Of 11 crystals that contain silicon, we looked for one with a maximum atomic spin moment of 1.77 μB to within 0.20 μB, calculating the maximum atomic spin moment with PBE+U in VASP 6.6.1 for one candidate at a time. Each candidate's volume per atom, taken from earlier calculations, is given in the table.

| candidate | volume per atom (Å³) |
|---|---|
| MnAg2SiO5 (P4/nmm) | 12.7 |
| GdIn2Ir4Si4 (I-42m) | 18.2 |
| LiVSiO5 (P2_1/m) | 11.8 |
| Mg3NiSi4O12 (C2) | 11.1 |
| EuCo3Si2 (Imma) | 14.2 |
| EuCo6Si6 (Immm) | 12.6 |
| Gd2Ni3Si5 (Ibam) | 15.3 |
| Eu4Si3GeSn2 (Amm2) | 26.0 |
| MnSiO3 (C2/c) | 12.1 |
| EuOs2Si2 (Fddd) | 19.5 |
| Gd2Co2NiSi5 (C2/c) | 15.2 |

For crystals that contain silicon, a larger volume per atom had mostly come with a larger maximum atomic spin moment in earlier results, so the search followed that trend.

The first candidate was Eu4Si3GeSn2, with a maximum atomic spin moment of 6.73 μB. This was too high, so the next candidate had a smaller volume per atom: GdIn2Ir4Si4, at 18.2 Å³. It gave 6.92 μB. For GdIn2Ir4Si4, the value went the wrong way, which showed that the volume per atom was not the only factor. We carried on. Since the result was too high, we chose Mg3NiSi4O12, with a smaller volume per atom of 11.1 Å³. It gave 1.81 μB. This was the crystal being looked for, and the search ended there.